Tuning the mean nearest-neighbour distance of HfPtSi2 (Pmc2_1) through the biaxial strain in the (010) plane

The question is at what biaxial strain in the (010) plane the mean nearest-neighbour distance of HfPtSi2 (Pmc2_1) equals 2.536 Å, give or take 0.001 Å. Each run is a PBE calculation in VASP 6.6.1. Calculations can be done at -3.6, -2.4, -1.2 and 0 % and at no other setting.

The search begins at 0 %, with a result of 2.564 Å.

We are too high at the moment. Since stretching a crystal usually moves its atoms apart, -2.4 % is the sensible next step. It comes out at 2.546 Å.

The last two runs, joined by a straight line, point to about -3.7 %. So the next run is at -3.6 %, the nearest setting available, and it gives 2.536 Å.

Close enough to the target of 2.536 Å. The search ends after three runs.